**A target band gap among crystals that contain zinc**

A band gap of 2.7 eV, within 0.1 eV, is the target for a search among 9 crystals that contain zinc. Each candidate is calculated in turn with HSE12s in the unnamed code. The crystal structures had been relaxed beforehand with r2SCAN. The mean atomic mass is already known for each candidate and is listed below.

| candidate | mean atomic mass (u) |
|---|---|
| CdZnS2 (I-42d) | 60.5 |
| Zn5Cd2Se7 (R3m) | 78.9 |
| ZnS (R3m) | 48.7 |
| Zn5Cd2Te7 (R3m) | 103.2 |
| MgZnS2 (I-42d) | 38.5 |
| ZnAs (Pbca) | 70.2 |
| ZnBeS2 (I-42d) | 34.6 |
| Zn5Cd2S7 (R3m) | 55.4 |
| ZnGeO3 (R3c) | 37.2 |

The choice is guided by earlier results for crystals that contain zinc, in which a higher mean atomic mass mostly came with a smaller band gap.

Calculation of the first candidate, ZnBeS2, yields 4.2 eV. A higher mean atomic mass is sought because the last value is too high. The candidate ZnAs (70.2 u) is taken and gives 0.9 eV. A linear estimate from the last two results places the target at a mean atomic mass near 50.8 u. The closest remaining candidate is ZnS, at 48.7 u, which yields 3.6 eV. By linear estimate, the target corresponds to a mean atomic mass of about 55.9 u. The next candidate is therefore Zn5Cd2S7, whose mean atomic mass is 55.4 u. It gives 2.7 eV. This crystal is therefore the one sought, and the search ends after four runs.